### Search among crystals of space group R3m that contain arsenic for a prescribed formation energy

Target: a formation energy of −0.206 eV/atom within 0.030 eV/atom, among 10 crystals of space group R3m that contain arsenic. Each candidate was calculated individually with PBE+D3(BJ) using Quantum ESPRESSO 7.5.

The candidates and their mean nearest-neighbour distances, as obtained in earlier calculations, are as follows.

```
candidate	mean nearest-neighbour distance (Å)
GePbAs2	2.531
SbAsTe2Se	2.888
SnPbAs2	2.667
Sb3AsTe4Se2	2.913
Al2B2AsN3	1.744
NaAsNF	2.116
CuBiAsCl	2.448
In2AsP	2.579
GaAsTeSe2	2.684
AgAsNF	2.229
```

Among crystals of space group R3m that contain arsenic, a larger mean nearest-neighbour distance has mostly gone with a higher formation energy in earlier results, and the selection was made accordingly.

The first candidate is GePbAs2, with a formation energy of 0.163 eV/atom. To lower the result, a candidate with a smaller mean nearest-neighbour distance was selected: AgAsNF, with 2.229 Å. It gives −0.140 eV/atom. A straight line through the last two points reaches the target at a mean nearest-neighbour distance of about 2.163 Å. Among the candidates not yet calculated, NaAsNF (2.116 Å) is closest and yields −0.937 eV/atom. The search ended without a match. From the results obtained and the selection rule, the target crystal is expected to have a mean nearest-neighbour distance between 2.116 Å and 2.229 Å, but none of the untried candidates falls in this interval. The closest value was obtained for AgAsNF, at −0.140 eV/atom.